**Pressure and the lattice parameter c of TiTaSi3Ge (C2)**

Search log for TiTaSi3Ge (C2): which pressure gives a lattice parameter c of 4.9343 Å, with a tolerance of 0.0020 Å? Each point is a PBEsol calculation in GPAW. Of all possible settings, only 0, 1.5, 3, 4.5 and 6 GPa can be used in a run.

Run 1, at 1.5 GPa, comes out at 4.9417 Å.

Result too high at this point. It is known that pressure usually shortens the lattice parameters. Following that, 3 GPa was tried and gave 4.9302 Å. Outcome: nothing within tolerance. Results for the neighbouring settings 1.5 GPa and 3 GPa lie on either side of 4.9343 Å. 3 GPa comes closest with 4.9302 Å, and a straight line between the two reaches the target at about 2.5 GPa.